# Finding the biaxial strain in the (001) plane at which In2AsP (P-4m2) reaches a target mean nearest-neighbour distance

Calculations with PET-OMAD-S in UPET 0.3.1 are used to determine the biaxial strain in the (001) plane at which the mean nearest-neighbour distance of In2AsP (P-4m2) equals 2.589 Å, within a tolerance of 0.002 Å. Calculations can be carried out only at the following settings: -3, -1.5, 0, +1.5 and +3 %.

Starting at 0 %, the value comes out as 2.576 Å.

It is known that stretching a crystal usually moves its atoms apart. With the present value too low, the search therefore continues with +1.5 %, and the result is 2.588 Å.

The result falls within the tolerance, and the search stops after two runs.